Search for a wanted density of states near the Fermi level among crystals of three elements

The goal is a density of states near the Fermi level of 0.324 states/eV per atom, within 0.030 states/eV per atom, and the candidates are 16 crystals of three elements. Calculations with rev-vdW-DF2 in VASP are done for one candidate at a time. All calculations used structures that had been relaxed beforehand with rVV10.

The known mean atomic mass of all candidates is listed below.

```
candidate	structure	mean atomic mass (u)
BSbN2	P-6m2	40
TiMoTe4	P-6m2	109
Ga2GeTe4	R3m	103
ScBN2	P-6m2	21
MoAsBr	P-6m2	84
Ti3Te5Se	R3	96
PtSnSe4	P-3m1	105
Hf3Te5Se	R3	139
MoPBr	P-6m2	69
Sn3Te5Se	R3	119
MoBrN	P-6m2	63
Ti2MoSe6	C2/m	74
Sc2GeTe4	R3m	96
Zr2MoSe6	C2/m	84
GePb2C2	R3m	102
MoSn2Se6	C2/m	90
```

The selection is guided by a trend seen in earlier results for crystals of three elements: a higher mean atomic mass mostly comes with a lower density of states near the Fermi level. First, Hf3Te5Se is calculated, giving 0.214 states/eV per atom. The result is below the target. We therefore move to a crystal with a lower mean atomic mass, namely TiMoTe4 (109 u), which gives 0.324 states/eV per atom. The result lies within the tolerance, which makes this the crystal the search set out to find.